### Looking for the right ionisation energy among films with (11-20) faces

Here we have 9 films with (11-20) faces, and we want the one whose ionisation energy is 5.250 eV, within 0.090 eV. We'll compute ionisation energy candidate by candidate with r2SCAN+D4 in the unnamed plane-wave code. All structures had already been relaxed with PBEsol before these calculations.

Earlier calculations give us the band gap for each candidate, listed here:

| candidate | crystal structure | film | band gap (eV) |
|---|---|---|---|
| Zn2Hg3Te4Se(11-20) | R3m | 6.6 Å | 1.427 |
| ZnHgSeS(11-20) | P3m1 | 4.0 Å | 2.337 |
| InF3(11-20) | R-3c | 5.4 Å | 4.263 |
| Al2O3(11-20) | R-3 | 9.6 Å | 4.408 |
| GaInSb2(11-20) | R3m | 11.2 Å | 0.728 |
| Al2GaAs3(11-20) | P3m1 | 4.0 Å | 2.082 |
| GaIn3N4(11-20) | R3m | 8.6 Å | 0.685 |
| Na3I2Br(11-20) | P-6m2 | 8.6 Å | 4.365 |
| In2AsP(11-20) | R3m | 8.5 Å | 1.416 |

In films with (11-20) faces, the trend from earlier results is that the ionisation energy is mostly higher where the band gap is larger. We'll let that guide the choice. The first candidate is Na3I2Br(11-20), which gives 6.484 eV. Since the result is above the target, we pick ZnHgSeS(11-20) with its smaller band gap of 2.337 eV. That gives 6.053 eV. The value being too high, the search turns to Zn2Hg3Te4Se(11-20), which has a smaller band gap (1.427 eV). Its calculated value is 5.287 eV. This one meets the target of 5.250 eV within the tolerance, which makes it the crystal we were after.